### BAs (zinc blende): solving for the biaxial strain in the (111) plane at a wanted in-plane stress

Question: at what biaxial strain in the (111) plane does the in-plane stress of BAs (zinc blende) reach −10.0 GPa, within 0.9 GPa? I answered this with PBEsol calculations in GPAW. Only -2.4, -1.2, +1.2 and +2.4 % can be run, and nothing in between.

First run, at −1.2 %: −4.7 GPa.

The value so far is too high. Since more stretching needs more tensile stress, the next setting to try is −2.4 %, which gives −9.9 GPa. That is close enough to −10.0 GPa to be within the tolerance, so no further runs are needed.